The aim is to identify, among 15 crystals that contain boron, a crystal whose effective electron mass is 0.379 mₑ within 0.020 mₑ. Candidates are calculated sequentially with AM05, using SIESTA.

The band gap of each candidate is known from earlier calculations and is listed below.

```
candidate,band gap (eV)
InBN2 (P3m1),0.790
GaBN2 (P-4m2),3.062
AlBN2 (P3m1),4.056
LiBS2 (R3m),0.818
Al2GaBN4 (I-42m),2.994
B4PN3 (P-43m),1.476
RbZn2BH2O3 (R32),4.431
RbZn2BBr2O3 (R32),4.033
InBN2 (R3m),0.888
Al2In3BP6 (Cm),0.498
Al2In3BN6 (Cm),1.102
BN (wurtzite),5.112
ScBO3 (R-3c),4.261
GaBSbP (P3m1),0.712
LuBO3 (R-3c),5.078
```

Within crystals that contain boron, earlier results associate a larger band gap mostly with a larger effective electron mass, which guides the choice. RbZn2BH2O3 is calculated first. Its effective electron mass is 0.639 mₑ. Since the value exceeds the target, the search moves to a smaller band gap and takes Al2GaBN4 (2.994 eV). Its result is 0.380 mₑ. With this result the target of 0.379 mₑ is met within the tolerance, and the search among the crystals ends here.